Task: find the pressure at which Y2Sc3AlN6 (C2/m) has a density of 4.88 g/cm³, give or take 0.02 g/cm³. Each run uses r2SCAN in the unnamed plane-wave code. We can only run the calculations at 0, 5, 10 and 15 GPa.

We start at 10 GPa. The result is 5.11 g/cm³.

The result so far is too high. Physics gives a guide here: pressure raises the density. Following it, we choose 0 GPa and obtain 4.88 g/cm³. This is within the tolerance, so the search ends.